Finding the pressure that gives AgSbTeO (P3m1) a chosen volume per atom

This section looks for the pressure that gives AgSbTeO (P3m1) a volume per atom of 19.320 Å³, allowing a tolerance of 0.200 Å³. The calculations were carried out with PBE+D3(BJ) in VASP. For this part of the report, the only settings that could be modelled were 0, 2, 4 and 6 GPa.

The search began with a run at 0 GPa, giving 21.151 Å³. It is known that pressure lowers the volume per atom. As the result up to this point was too high, this pointed towards 2 GPa, which gave 20.289 Å³.

The last two runs, joined by a straight line, point to about 4.2 GPa. At 4 GPa, the closest setting to that, the value is 19.636 Å³. Moving in the same direction but further, to 6 GPa, gives 18.776 Å³. None of the available settings met the tolerance. The target, 19.320 Å³, lies between the results for 4 GPa and 6 GPa, two neighbouring settings, and 4 GPa comes closest with 19.636 Å³. Drawing a straight line between the two results gives an estimate of about 4.7 GPa for the target.